Which of 12 crystals that contain sodium has a maximum zone-centre phonon frequency without LO shift of 277.1 cm⁻¹, within 30.0 cm⁻¹? We calculate the maximum zone-centre phonon frequency without LO shift for one candidate at a time with PBEsol in VASP 6.6.1. Earlier calculations give the volume per atom of each candidate, as listed below.

| candidate | volume per atom (Å³) |
|---|---|
| Na4BN2Cl (P4/mmm) | 25.831 |
| Na2WSnO6 (R-3) | 11.776 |
| NaSrP (half-Heusler) | 28.343 |
| BaNa4S2I2 (P4/mmm) | 33.633 |
| KNaTe (P4/nmm) | 34.209 |
| NaTlSb2Se4 (C2/m) | 26.538 |
| Na2PdI6 (Fm-3m) | 35.364 |
| NaReO4 (I4_1/a) | 13.940 |
| NaTi2SbC (P4/mmm) | 16.067 |
| NaAs3 (R-3m) | 33.078 |
| Cs2NaYF6 (Fm-3m) | 18.203 |
| NaYbS2 (R-3m) | 21.262 |

For crystals that contain sodium, a larger volume per atom has mostly gone along with a lower maximum zone-centre phonon frequency without LO shift in earlier results. That trend guides which candidate to try.

We begin with NaAs3, whose maximum zone-centre phonon frequency without LO shift comes out as 342.1 cm⁻¹.

The last result is too high, which points to a crystal with a larger volume per atom. For KNaTe, with 34.209 Å³, we get 185.2 cm⁻¹.

The last result is too low, which points to a crystal with a smaller volume per atom. For BaNa4S2I2, with 33.633 Å³, we get 284.3 cm⁻¹.

This crystal fits the target of 277.1 cm⁻¹, which ends the search.